## Dependence of the shortest interatomic distance of ZrB2 (P6/mmm) on biaxial strain in the plane normal to [001]

The biaxial strain in the plane normal to [001] is sought at which ZrB2 (P6/mmm) has a shortest interatomic distance of 1.877 Å, with a tolerance of 0.004 Å. Calculations with PBE in the unnamed code decide the question. Calculations are available only at the following settings: -3, -2.5, -2, -1.5, -1, -0.5, 0, +0.5, +1, +1.5, +2, +2.5 and +3 %.

A first calculation at 0 % returns 1.831 Å.

The current result is too low, and stretching a crystal usually moves its atoms apart. The search therefore moves to +2.5 %. Result: 1.877 Å. The tolerance is met, and no further runs are needed. The search took two runs.